For CaTe (rock salt) I look for the pressure that brings the longitudinal speed of sound to 4.089 km/s within 0.008 km/s. The runs are PBEsol calculations done in Quantum ESPRESSO 7.5. Only the settings 0, 0.5, 1 and 1.5 GPa are open to calculation.

I start at 1.5 GPa and obtain 4.247 km/s. The first run used a setting at one end of the available range, and its result was too high. Only the settings on one side of it are left, so I run 0.5 GPa next. It gives 4.147 km/s.

A straight line through the last two runs reaches the target at about -0.08 GPa. The nearest setting available is 0 GPa, which gives 4.091 km/s. The result falls inside the tolerance, and I stop the search at this point.